**Progress report: searching crystals that contain copper for a chosen density**

Using MACE-MPA-0 in MACE, we calculate the density of 14 crystals that contain copper one at a time until we find one at 3.798 g/cm³, within 0.200 g/cm³. For each candidate we already know the mean atomic mass, as shown below.

| candidate | structure | mean atomic mass (u) |
|---|---|---|
| Hf4Al6CuAu | C2/m | 94.70 |
| CoCu2SnSe4 | Fmm2 | 77.58 |
| GdInCuO4 | I4mm | 57.09 |
| MgCo2CuN | P4/mmm | 43.94 |
| CuAgAuSn | F-43m | 121.77 |
| Mg2ZnCuO4 | Amm2 | 30.19 |
| GaCuTe2 | R-3m | 97.12 |
| Cu5AgSn2 | Pm | 82.88 |
| Cu4ICl3 | P-43m | 60.93 |
| Co4CuRu | C2/m | 66.72 |
| GaCuS2 | R-3m | 49.35 |
| AlNiCu2 | F-43m | 53.19 |
| RbCuAgBr4 | P4_2/mmc | 82.36 |
| InCu | R-3m | 89.18 |

For crystals that contain copper, previous results suggest that the mean atomic mass and the density tend to rise together: a higher mean atomic mass mostly means a higher density. The search makes use of this.

The search begins with Cu5AgSn2, with a density of 9.005 g/cm³. Too high. We therefore moved to a lower mean atomic mass and took Mg2ZnCuO4, with 30.19 u. It yields 3.935 g/cm³. This is within the tolerance, so this crystal is the one sought.